Determination of the biaxial strain in the (0001) plane that yields a prescribed c-axis lattice thermal conductivity at 300 K in B6P (R-3m)

For B6P (R-3m), the biaxial strain in the (0001) plane giving a c-axis lattice thermal conductivity at 300 K of 148.3 W/(m K) within 2.0 W/(m K) is searched for, using PBEsol as implemented in GPAW 26.7.0. The settings considered here are restricted to -1.2, 0, +1.2 and +2.4 %.

At 0 %, a value of 181.6 W/(m K) is obtained. As the value lies above the target and one run alone does not indicate the trend, +2.4 % is tried next, giving 148.8 W/(m K). The target is thus reached within the tolerance, and the search was completed after two runs.